### Controlling the volume per atom of TiN (rock salt) through the share of Ti replaced by Sc

To determine the share of Ti replaced by Sc at which TiN (rock salt) attains a volume per atom of 11.24 Å³, within 0.09 Å³, a series of PBEsol calculations was carried out in VASP. Calculations are available only at 0, 25, 50, 75 and 100 %, so the search is confined to these settings.

The first calculation, at 25 %, gives 9.71 Å³.

The result lies below the target. To find out which way to go, a further run at 75 % was performed, which gives 10.63 Å³.

Since the change was in the right direction but too small, a run at 100 % follows, which gives 11.18 Å³.

That result falls within the tolerance, which brought the search to an end.

The following table gathers all of the runs described above, arranged in the order in which they were made.

```
share replaced (%)  volume per atom (Å³)
25                                  9.71
75                                 10.63
100                                11.18
```